The task is to find the pressure at which SrTe (rock salt) has a lattice parameter a of 6.54 Å, to within 0.01 Å. Calculations with PBEsol, performed in Quantum ESPRESSO 7.5, provide the answer. Calculations can be carried out only at the following settings: 0, 0.5, 1 and 2 GPa.

We begin at 2 GPa and obtain 6.49 Å.
The value obtained so far is too low. Since pressure usually shortens the lattice parameters, the next run uses 1 GPa, which gives 6.54 Å.
This agrees with the target of 6.54 Å within the tolerance, which concludes the search after two runs.